Searching crystals of space group I4_1md for a chosen Debye temperature

A Debye temperature of 764.10 K, within 20.00 K, is wanted from one of 17 crystals of space group I4_1md. Calculations with PET-OMat-S in UPET test the candidates one after another.

The candidates and their known mean atomic mass are as follows.

| candidate | mean atomic mass (u) |
|---|---|
| TaAs | 128 |
| B2TeS2 | 43 |
| TiNbO4 | 34 |
| NbAs | 84 |
| Al2TeS2 | 49 |
| WMoC | 97 |
| TaNbO4 | 56 |
| TiWN | 82 |
| VGeO4 | 31 |
| ScTaO4 | 48 |
| HfNbCN | 74 |
| TiNbCN | 42 |
| YRhAs | 89 |
| MoSnO4 | 46 |
| HfVO4 | 49 |
| ZrNbCN | 53 |
| TiMoN | 53 |

Among crystals of space group I4_1md, those with a higher mean atomic mass mostly have a lower Debye temperature, according to earlier results. The search follows this.

1. First comes HfNbCN, with a result of 557.06 K.
2. That is too low. So we take a crystal with a lower mean atomic mass: TiNbCN, at 42 u. It gives 755.42 K.

The target was 764.10 K, and this crystal meets it. We stop after two runs.